**Adjustment of biaxial strain in the (0001) plane to reach a specified volume per atom for InAgO2 (R-3m)**

A target volume per atom of 14.92 Å³ for InAgO2 (R-3m), within 0.02 Å³, is approached by varying the biaxial strain in the (0001) plane, with each run computed using PBEsol in SIESTA. Runs could be performed at -1, -0.5, 0, +0.5 and +1 % only.

A value of 14.80 Å³ results from the initial calculation at -0.5 %.

The current value was too low. Given that stretching a crystal usually gives it more volume, a run at 0 % was carried out, and 14.91 Å³ was found. With this value, the target of 14.92 Å³ is reached within the tolerance after two runs, and the search was stopped.